This search looks for the pressure that brings the band gap of HfSeS (P3m1) to 0.42 eV, within 0.01 eV, using optB88-vdW in Quantum ESPRESSO 7.5. Before these runs, all structures were relaxed using PBE+D3(BJ). Possible settings: 0, 0.5, 1 and 2 GPa only.

At 0 GPa the result is 0.59 eV. Since the first run was at the end of the range and already came out too high, the search can move in one direction only. 0.5 GPa gives 0.56 eV. The last step went the right way but not far enough, so the next run is at 2 GPa, further on. It gives 0.42 eV. This is within the tolerance, so the search ends.